Locating a wanted density among crystals that contain palladium

The task is to find which of 12 crystals that contain palladium has a density of 9.659 g/cm³, to within 0.200 g/cm³. Calculations with SevenNet-l3i5 in SevenNet give the density of one candidate at a time.

We already know the mean atomic mass of every candidate and list it below.

| candidate | structure | mean atomic mass (u) |
|---|---|---|
| Co2PdPt | P4mm | 104.84 |
| La9Pd2Pt4 | P1 | 149.56 |
| PdPt3 | Cu3Au type | 172.91 |
| Fe3Pd | Fm-3m | 68.49 |
| MgPd | CsCl type | 65.36 |
| Co2Ni2Pd | R-3m | 68.33 |
| Ni7PdSiGe7 | Pm | 65.86 |
| In3Pd2 | P-3m1 | 111.46 |
| Au3Pd3Sn2 | Pmm2 | 143.45 |
| NiPdPt2Si4 | Pm | 83.45 |
| VPd3 | Cu3Au type | 92.55 |
| PdRu | P-3m1 | 103.75 |

For crystals that contain palladium, earlier results link a higher mean atomic mass to a higher density in most cases, and the search relies on this link.

The search starts with Ni7PdSiGe7, whose density comes out at 7.923 g/cm³. The result falls short of the target. We turn to a crystal with a higher mean atomic mass, VPd3 with 92.55 u, and obtain 10.313 g/cm³. A straight line through the last two results puts the target at a mean atomic mass of about 85.25 u. Of the candidates left, NiPdPt2Si4 comes nearest with 83.45 u, and it gives 9.552 g/cm³. This matches the target of 9.659 g/cm³, and the search stops after three runs.